Target maximum zone-centre phonon frequency without LO shift among crystals with the rock-salt structure

Among 8 crystals with the rock-salt structure, one with a maximum zone-centre phonon frequency without LO shift of 147 cm⁻¹ (tolerance 3 cm⁻¹) is sought. Each candidate is calculated in turn with rSCAN in GPAW. Known volumes per atom of the candidates, from earlier calculations:

| candidate | volume per atom (Å³) |
|---|---|
| SrTe | 37.61 |
| NbC | 11.14 |
| AlAs | 18.17 |
| BaS | 33.30 |
| SrS | 27.48 |
| SrSe | 30.79 |
| PbS | 26.54 |
| NaBr | 26.26 |

In earlier results for crystals with the rock-salt structure, volumes per atom and maximum zone-centre phonon frequencies without LO shift mostly move in opposite directions, a larger volume per atom going with a lower maximum zone-centre phonon frequency without LO shift. This guides the choice. The first candidate is NbC, with a maximum zone-centre phonon frequency without LO shift of 517 cm⁻¹. To come down, the search turns to a larger volume per atom: BaS (volume per atom 33.30 Å³) yields 148 cm⁻¹. This crystal is therefore the answer, found after two runs.